The question considered here is which of 17 point defects in crystals that contain tellurium reaches a change in volume per atom of 2.5 % to within 0.2 %. Calculations in the unnamed plane-wave code with r2SCAN+D4 address it, candidate by candidate. Previous calculations have established the distance to the site's neighbours of each candidate. The table below presents these values.

```
candidate    crystal structure                                                                defect  mean distance to neighbours (Å)
Cd2TeSe                    R3m  Sb-doped, −1.2% biaxial strain in the (0001) plane, cell of 28 atoms                            2.743
Al2CuAgTe4                 I-4                                            Bi-doped, cell of 32 atoms                            2.709
Cs2TeCl6                 Fm-3m                                            In-doped, cell of 36 atoms                            2.535
HgTe               zinc blende                                                              12.5% As                            2.569
CdCuAgSiTe4                I-4                                            Ga-doped, cell of 40 atoms                            2.762
Ga2TeSe                   P3m1                                                                25% As                            2.428
MgZn6Te7                   R3m                                            Ga-doped, cell of 42 atoms                            2.765
MgZn4Te2Se3                 Cm                                                              6.67% As                            2.393
ZnTe               zinc blende                                                              12.5% Ga                            2.743
Zn3CdTe4                    Pm                                                              8.33% Al                            2.662
Sb2TeSe                   P3m1                                             S-doped, cell of 48 atoms                            2.707
Sr5TeSe4                  I4/m                                            Sb-doped, cell of 40 atoms                            3.286
ZnBeTe2                  I-42d                                             B-doped, cell of 32 atoms                            2.434
GaCuTe2                  I-42d                                            Cd-doped, cell of 40 atoms                            2.778
GaInCuAgTe4                I-4                                                              12.5% Hg                            2.794
Sb3Te2                    R-3m                                             I-doped, cell of 65 atoms                            3.394
Zn7TeSe2S4                 R3m                                            Bi-doped, cell of 42 atoms                            2.861
```

As earlier results for point defects in crystals that contain tellurium show, those with a larger distance to the site's neighbours mostly have a larger change in volume per atom as well, and this relationship informs the order in which candidates are examined.

As the first candidate, Bi-doped Al2CuAgTe4 is calculated, yielding a change in volume per atom of 0.5 %. The result is below the target, which points to a crystal with a larger distance to the site's neighbours. For Bi-doped Zn7TeSe2S4, with a distance to the site's neighbours of 2.861 Å, the value obtained is 2.3 %. As this value is within the tolerance of the target, the search is concluded, and this crystal is the one sought.